We have been working through 8 crystals of space group I4mm to find one with a maximum zone-centre phonon frequency without LO shift of 392.3 cm⁻¹, within 20.0 cm⁻¹, by calculating the maximum zone-centre phonon frequency without LO shift of each candidate in turn with MACE-MPA-0 in MACE 0.3.16. The following table lists the candidates together with their mean atomic mass, known in advance.

| candidate | mean atomic mass (u) |
|---|---|
| YScInN3 | 48 |
| ZrAlMoN3 | 43 |
| SrPI | 82 |
| ZrTi5CrN7 | 34 |
| SrZnRuO4 | 45 |
| YSc3Al3N7 | 29 |
| TiAlCo | 45 |
| LaInRh2Pb | 133 |

Earlier results for crystals of space group I4mm show that those with a higher mean atomic mass mostly have a lower maximum zone-centre phonon frequency without LO shift, and this was used to guide the choice of candidates. A first calculation, for YScInN3, yielded a maximum zone-centre phonon frequency without LO shift of 562.8 cm⁻¹. That was higher than wanted, so the search continued with SrPI, which has a higher mean atomic mass at 82 u. Its result was 401.5 cm⁻¹. The search therefore stopped with this crystal as the one being looked for.